I looked for the strain along [0001] under uniaxial stress at which the isotopically pure lattice thermal conductivity at 300 K of ZnO (wurtzite) comes to 48.2 W/(m K), within 0.3 W/(m K), using PET-OMAD-S+D3(BJ) in UPET 0.3.1. Runs are possible only at -2, -1, 0, +1 and +2 %.

At −1 %, the first run gives 45.9 W/(m K). Since the result is too low and a single run shows no direction, I ran +1 % next. It gives 48.2 W/(m K). This lies within the tolerance of the target, which ends the search.